### Adjusting the strain along [001] under uniaxial stress to bring MnIrSb (half-Heusler) to a target uniaxial stress

MnIrSb (half-Heusler): which strain along [001] under uniaxial stress gives a uniaxial stress of −1.4 GPa, to within 0.3 GPa? Calculations with PBEsol in VASP should answer this. Calculations are limited to the settings -2.4, -1.2, +1.2 and +2.4 %.

The first calculation, at +1.2 %, comes out at 1.3 GPa.

−2.4 % next, because the value is too high and more stretching needs more tensile stress. Result: −2.7 GPa.

From a linear estimate the target lies at about −1.2 %. The run at −1.2 %, as near as is available, gives −1.3 GPa.

That meets the target of −1.4 GPa within tolerance. No further runs needed.